### Searching crystals of space group I4/mmm for a target mean nearest-neighbour distance

Which of 8 crystals of space group I4/mmm has a mean nearest-neighbour distance of 2.431 Å, within 0.020 Å? The mean nearest-neighbour distance is calculated with r2SCAN in the unnamed plane-wave code, one candidate at a time. The known mean atomic masses of the candidates are listed below.

| candidate | mean atomic mass (u) |
|---|---|
| ZrCu2Si2 | 54.90 |
| Sr2CuI2Cl4 | 70.49 |
| NbW8 | 173.74 |
| Be12Pt | 23.33 |
| In2NiF4 | 52.05 |
| MnFe2Pt5 | 142.75 |
| Zr3CN2 | 52.28 |
| Al8Co | 30.53 |

Among crystals of space group I4/mmm, a higher mean atomic mass mostly goes with a larger mean nearest-neighbour distance, according to earlier results. The choice of candidate follows this.

The first candidate is Sr2CuI2Cl4, and its mean nearest-neighbour distance comes out as 2.592 Å. Too high, so the search moves to a lower mean atomic mass. Be12Pt, at 23.33 u, gives 2.155 Å. The last two results, joined by a straight line, suggest a mean atomic mass of about 53.12 u. Among the remaining crystals, Zr3CN2 at 52.28 u is closest. It gives 2.298 Å. The value falls short, so the next candidate has a higher mean atomic mass: ZrCu2Si2 (54.90 u), giving 2.424 Å. It is therefore the crystal that was sought, and no further candidates need checking.